Which of 11 crystals of the Cu3Au type has a Debye temperature of 107 K, to within 7 K? Each candidate is calculated in turn with PET-MAD-S 1.6 in UPET. Earlier calculations give the following volume per atom for the candidates:

| candidate | volume per atom (Å³) |
|---|---|
| YIn3 | 24.538 |
| GaPt3 | 14.935 |
| Cu3Au | 13.121 |
| InPt3 | 16.186 |
| ThSc3 | 26.695 |
| AlPt3 | 14.800 |
| Au3Pt | 17.146 |
| Cu3Ir | 12.210 |
| Cu3Pt | 12.512 |
| SrBi3 | 32.149 |
| MgCd3 | 21.135 |

For crystals of the Cu3Au type, previous results suggest that the Debye temperature is mostly lower when the volume per atom is larger, and the candidates are chosen with this in mind. First, InPt3 is calculated: 249 K. Since this lies above the target, the next candidate is ThSc3, with a larger volume per atom of 26.695 Å³. It gives 213 K. As the result is too high, the search moves to a larger volume per atom, choosing SrBi3 (32.149 Å³). This gives 107 K. The search is complete after three runs, as this is the crystal sought.